**How the change in volume per atom of PbS (rock salt) depends on pressure: status of the search**

For PbS (rock salt), I want to know at which pressure the change in volume per atom equals -5.447 % to within 0.300 %. I run Quantum ESPRESSO 7.5 with PBEsol at a series of settings to find out. Runs are possible only at 1, 2, 3 and 4 GPa, so the answer has to come from these settings.

I started at 3 GPa, which gives -4.537 %. This is too high. One run does not tell me which direction to go, so I made a second run at 1 GPa, which gives -1.547 %.

A straight line through the last two runs reaches the target at about 3.6 GPa. The nearest available setting is 4 GPa, which gives -5.980 %. Neither 3 GPa nor 4 GPa gives a result within the tolerance, although they are neighbouring settings and the target of -5.447 % lies between their results. The nearest I can get is 4 GPa, with -5.980 %. By a straight line between the two results, the target would be reached at about 3.6 GPa.